### Tuning the density of Al4Te2SeS (P3m1) by pressure

At which pressure does the density of Al4Te2SeS (P3m1) come to 3.765 g/cm³, within 0.010 g/cm³? Calculations with PBE+D3(BJ) in ABINIT answer this. Runs are available only at the following settings: 0, 0.5, 1 and 2 GPa.

Starting at 0 GPa, the calculation gives 3.705 g/cm³. At this point the value is too low. We know that pressure raises the density. Following that, the next choice is 1 GPa, and the result is 3.828 g/cm³. The last two runs, joined by a straight line, give an estimate of about 0.49 GPa. The next run therefore goes to 0.5 GPa, the nearest available setting, giving 3.771 g/cm³. That is within the tolerance, so the search ends here.